Calculations with MS2 in VASP 6.6.1 are used to find the pressure at which the volume per atom of Cd (hcp) equals 20.715 Å³ to within 0.070 Å³. Only the settings 0, 1, 2 and 3 GPa were available for the runs.

With 0 GPa as the first setting, the result is 21.232 Å³. It is known that pressure lowers the volume per atom. With the present value too high, the next run therefore uses 1 GPa, which yields 20.880 Å³. The direction was right but the step too small, so the run continues further at 2 GPa, which yields 20.529 Å³. Neither of the adjacent settings 1 GPa and 2 GPa meets the tolerance, although the target of 20.715 Å³ lies between their results. The closest result belongs to 1 GPa, with 20.880 Å³. A linear estimate between the two puts the crossing at roughly 1.5 GPa.